**Searching crystals that contain silver for a chosen shear modulus**

We have 15 crystals that contain silver and want one whose shear modulus is 9.24 GPa, plus or minus 2.00 GPa. One candidate at a time, we calculate it with PBEsol in GPAW 26.7.0.

From earlier calculations, we already know the volume per atom of each candidate:

```
candidate	structure	volume per atom (Å³)
KAgCl2	P-3m1	24.44
GaAgTe2	I-42d	29.75
AgO	P4_2/mmc	14.31
AgPt	P4/mmm	15.73
NaAgCl2	P4/mmm	20.76
CoAg	P4/nmm	13.65
Cs2AgBiBr6	Fm-3m	35.08
Ag3Au	P4/mmm	16.79
Li3Ag	P6_3/mmc	16.57
Na2AgSn	F-43m	21.63
InCd2AgSe4	I-42m	27.62
AgAu	P4/mmm	16.92
TiAlAgIr	F-43m	15.01
Cs2InAgBr2Cl4	I4/mmm	29.49
Ag3Sb	Cu3Au type	18.51
```

For crystals that contain silver, the volume per atom and the shear modulus have mostly moved in opposite directions in earlier results: a larger volume per atom, a lower shear modulus. That tells us where to look next.

First we calculate Cs2InAgBr2Cl4. The result is 11.56 GPa. Since that's too high, we look for a larger volume per atom. For GaAgTe2 the volume per atom is 29.75 Å³, and the result is 18.47 GPa. The rule of thumb doesn't hold for GaAgTe2: the result got further from the target, so other things matter besides the volume per atom. Since that's too high, we look for a larger volume per atom. For Cs2AgBiBr6 the volume per atom is 35.08 Å³, and the result is 9.51 GPa. That meets the target of 9.24 GPa within the tolerance, so this crystal is the answer. The search took three runs.